# Finding a crystal with a chosen mean nearest-neighbour distance among crystals of space group P3m1 that contain oxygen

The aim is to find, among 11 crystals of space group P3m1 that contain oxygen, one whose mean nearest-neighbour distance comes to 1.9564 Å, within 0.0080 Å. I ran PET-OMat-S in UPET 0.3.1 for one candidate at a time.

For all candidates the mean atomic mass was known beforehand, as listed here.

\begin{tabular}{lr}
\hline
candidate & mean atomic mass (u) \\
\hline
MgSnO2 & 44 \\
CdCuO2 & 52 \\
ZnCuO2 & 40 \\
MgCdSn2O4 & 55 \\
CoCu4O5 & 39 \\
MgZn3Cd2O6 & 45 \\
MnZnSO & 42 \\
LuScO3 & 54 \\
Cd2TeO & 92 \\
Ga2CO & 42 \\
CdCo3O4 & 44 \\
\hline
\end{tabular}

The choice of candidates follows earlier results for crystals of space group P3m1 that contain oxygen: there, those whose mean atomic mass is higher mostly have a mean nearest-neighbour distance that is larger as well. I started with MgCdSn2O4, whose mean nearest-neighbour distance came out as 2.1461 Å. Too high. I picked CoCu4O5 next, with a lower mean atomic mass of 39 u, and obtained 1.9565 Å. That matches the target of 1.9564 Å within the tolerance, which makes this crystal the one sought. The search took two runs.